Among 11 crystals that contain lead, one was sought with a formation energy of -2.4208 eV/atom, within 0.1000 eV/atom. The MACE-MPA-0 calculations, run in MACE, took one candidate at a time. Below are the candidates together with their volume per atom, as found in earlier calculations.

| candidate | volume per atom (Å³) |
|---|---|
| ZnPbTeSe (P3m1) | 33.977 |
| Sr3Ti2PbO9 (P4/mmm) | 13.442 |
| Ge7Pb (I-42m) | 25.253 |
| SrPbO3 (I4/mcm) | 15.297 |
| BaTi2PbO6 (Amm2) | 13.307 |
| MnAgPtPb (F-43m) | 18.565 |
| Pb2SeS (Fd-3m) | 28.718 |
| SnPb5S6 (C2/m) | 26.887 |
| ZrNbPb2O6 (P4/m) | 14.243 |
| Ge2SnPb3C2 (Pmm2) | 24.254 |
| AgAuPb4 (I422) | 26.880 |

For crystals that contain lead, earlier results suggested that a larger volume per atom usually meant a higher formation energy, so the search followed that lead.

The first candidate was BaTi2PbO6, with a formation energy of -2.8470 eV/atom. With the result too low, the next pick was SrPbO3, whose volume per atom was larger at 15.297 Å³. It gave -1.8589 eV/atom. Fitting a straight line to the two latest results gave a volume per atom of about 14.165 Å³. The nearest remaining candidate, ZrNbPb2O6 with 14.243 Å³, yielded -2.3096 eV/atom. Since the value was above the target, Sr3Ti2PbO9 was tried next, with a smaller volume per atom of 13.442 Å³. The result was -2.7475 eV/atom. That was where the search stopped. Both the earlier results and the guiding rule pointed to a volume per atom between 13.442 Å³ and 14.243 Å³, but none of the remaining candidates sat in that window. ZrNbPb2O6 had come closest, at -2.3096 eV/atom.